The question addressed here is which of 11 selenium-doped crystals reaches a substitution energy of −0.927 eV, with a tolerance of 0.200 eV. It is answered by calculating the substitution energy with HSE06 in the unnamed code, candidate by candidate. Previous calculations give the following values of the distance to the site's neighbours for the candidates.

```json
[
  {"candidate": "Ta2O5", "crystal structure": "Cmmm", "defect": "Se-doped, cell of 42 atoms", "mean distance to neighbours (Å)": 2.5661},
  {"candidate": "Ag2HgGeTe3S", "crystal structure": "Cm", "defect": "Se-doped, cell of 32 atoms", "mean distance to neighbours (Å)": 2.5477},
  {"candidate": "MgWO4", "crystal structure": "P2/c", "defect": "Se-doped, cell of 24 atoms", "mean distance to neighbours (Å)": 2.2879},
  {"candidate": "TiAl2O5", "crystal structure": "Cmcm", "defect": "Se-doped, cell of 48 atoms", "mean distance to neighbours (Å)": 2.3531},
  {"candidate": "Ba2IrO4", "crystal structure": "I4/mmm", "defect": "Se-doped, cell of 35 atoms", "mean distance to neighbours (Å)": 2.4320},
  {"candidate": "Ca2Ta2O7", "crystal structure": "Fd-3m", "defect": "Se-doped, cell of 44 atoms", "mean distance to neighbours (Å)": 2.4279},
  {"candidate": "Ga4SnSb2Te", "crystal structure": "I-42m", "defect": "Se-doped, cell of 32 atoms", "mean distance to neighbours (Å)": 2.6272},
  {"candidate": "InSb", "crystal structure": "Cmcm", "defect": "Se-doped, cell of 24 atoms", "mean distance to neighbours (Å)": 2.9970},
  {"candidate": "Zn2PN3", "crystal structure": "Cmc2_1", "defect": "Se-doped, cell of 36 atoms", "mean distance to neighbours (Å)": 2.3199},
  {"candidate": "BeSiN2", "crystal structure": "Pna2_1", "defect": "Se-doped, cell of 64 atoms", "mean distance to neighbours (Å)": 2.1486},
  {"candidate": "Na3InP2O8", "crystal structure": "C2/m", "defect": "Se-doped, cell of 42 atoms", "mean distance to neighbours (Å)": 2.1788}
]
```

The search is guided by earlier results for selenium-doped crystals: in these, a larger distance to the site's neighbours is mostly accompanied by a lower substitution energy. The search begins with Se-doped TiAl2O5, for which the calculated substitution energy is 5.739 eV. Too high, so Se-doped InSb is tried next, with a larger distance to the site's neighbours of 2.9970 Å. Its result is −0.819 eV. With this result inside the tolerance, the crystal sought has been found after two runs.